We search 12 films with (100) faces that contain arsenic for a work function of 2.39 eV, within 0.08 eV. Each candidate is calculated in turn with PBEsol in the unnamed plane-wave code. The following table gives the mean nearest-neighbour distance of every candidate. The values come from earlier calculations.

| candidate | crystal structure | film | mean nearest-neighbour distance (Å) |
|---|---|---|---|
| ScPd7As2(100) | I4/mmm | 8.0 Å | 2.5128 |
| ZrPd7As2(100) | I4/mmm | 6.1 Å | 2.5300 |
| SrRu2As2(100) | I4/mmm | 4.2 Å | 2.5226 |
| LaMnAs(100) | P4/nmm | 10.0 Å | 2.5311 |
| Ga5SbAs2P2(100) | Imm2 | 6.0 Å | 2.4198 |
| Ga5AsP3N(100) | Imm2 | 5.6 Å | 2.2303 |
| CuAsS(100) | Pnma | 16.9 Å | 2.2443 |
| CaFe2As2(100) | I4/mmm | 7.9 Å | 2.4104 |
| La5As4P(100) | Immm | 6.5 Å | 2.9685 |
| Sr2As(100) | I4/mmm | 9.5 Å | 3.1518 |
| LaPrMn2As2(100) | – | 8 Å, Pr at the surface | 2.5078 |
| Ga2AgAsSe2(100) | I-4m2 | 8.0 Å | 2.4309 |

Earlier results for films with (100) faces that contain arsenic show that those with a larger mean nearest-neighbour distance mostly have a smaller work function. This guides the choice.

Ga2AgAsSe2(100) is calculated first. The work function is 4.59 eV. This is too high. A crystal with a larger mean nearest-neighbour distance is next: La5As4P(100), with 2.9685 Å. It gives 3.34 eV. Too high. Next is Sr2As(100), whose mean nearest-neighbour distance is larger at 3.1518 Å. The result is 2.37 eV. That is within the tolerance, so this crystal is the one sought. The search took three runs.